Among 9 crystals of space group P4/nmm, we seek a crystal whose maximum zone-centre phonon frequency without LO shift equals 390.69 cm⁻¹ to within 10.00 cm⁻¹. Candidates are calculated one after the other with r2SCAN, using the unnamed code. The following table lists the candidates together with their bulk modulus, taken from earlier calculations.

```
candidate	bulk modulus (GPa)
LaZnSbSe	40.5
ZrGeTe	41.3
NaZnGe	38.1
ZrIrP2	168.1
VSiGe	160.4
MoSiGe	193.5
NaAgTe	31.9
ThSb2	77.4
TaNbC2	325.8
```

Within crystals of space group P4/nmm, those with a higher bulk modulus have in earlier results mostly shown a higher maximum zone-centre phonon frequency without LO shift. The next candidate is chosen with this in mind. For LaZnSbSe, the first candidate, the calculation gives 184.54 cm⁻¹. Too low a result calls for a higher bulk modulus. The candidate ZrIrP2, at 168.1 GPa, gives 376.60 cm⁻¹. By a linear estimate, the target corresponds to a bulk modulus of about 177.5 GPa. The candidate nearest to this, MoSiGe at 193.5 GPa, yields 402.31 cm⁻¹. No match was found. The bulk modulus of the wanted crystal should fall between 168.1 GPa and 193.5 GPa, judging by the results so far and the guiding rule, and no candidate left untried lies in that interval. Among the crystals computed in three runs, MoSiGe came closest, with 402.31 cm⁻¹.